Control of minimum direct gap in HfSiO4 (Cmmm) by biaxial strain in the (100) plane

At which biaxial strain in the (100) plane does the minimum direct gap of HfSiO4 (Cmmm) come to 3.713 eV, within 0.010 eV? Calculations with HSE06@PBE, performed in GPAW, are used to answer this. All crystal structures had been relaxed with PBE before the present calculations were made. Calculations are available only at the following settings: -2.4, -1.2, 0, +1.2 and +2.4 %.

A first calculation at -1.2 % yields 3.654 eV. With the value too low and only one run available, the correct direction is unknown. A run at +1.2 % gives 3.755 eV. Drawing a straight line through the two most recent results gives an estimate of about +0.2 %. At 0 %, the nearest setting available, the value is 3.707 eV. The result is close enough to the target, and the search stops after three runs.

A summary of the runs, arranged in the order in which they were made, is given in the following table.

| strain (%) | minimum direct gap (eV) |
|---|---|
| -1.2 | 3.654 |
| 1.2 | 3.755 |
| 0 | 3.707 |